Which of these 9 crystals that contain barium reaches an effective hole mass of 0.51 mₑ, within 0.07 mₑ? Candidates are calculated singly with mBJ in VASP 6.6.1. Structures: relaxed with PBEsol before the calculations reported here. Below, band gap for each candidate, taken from earlier calculations.

| candidate | structure | band gap (eV) |
|---|---|---|
| Ba2ScNbO6 | Amm2 | 2.112 |
| BaMg2P2 | P-3m1 | 1.835 |
| Ba3HfSn2O9 | P4/mmm | 3.123 |
| Ba2SnS3 | P-3m1 | 2.180 |
| BaMg2As2 | P-3m1 | 1.679 |
| BaMg2Sb2 | P-3m1 | 1.326 |
| BaTe | rock salt | 2.247 |
| Ba2SnPbO6 | I4/m | 1.272 |
| BaZrAl2O6 | P4/mmm | 2.487 |

Use the trend found earlier for crystals that contain barium: a larger band gap mostly means a larger effective hole mass.

Calculating BaMg2Sb2 first yields an effective hole mass of 0.30 mₑ. This is too low, so a crystal with a larger band gap comes next: BaMg2As2, with a band gap of 1.679 eV. It gives 0.37 mₑ. Linear estimate from the last two results: a band gap of about 2.385 eV. The closest remaining candidate is BaZrAl2O6, at 2.487 eV. It gives 2.47 mₑ. The last two results, on a straight line, meet the target at a band gap of about 1.733 eV. Nearest among those left: BaMg2P2, 1.835 eV, giving 0.45 mₑ. This crystal meets the tolerance and ends the search.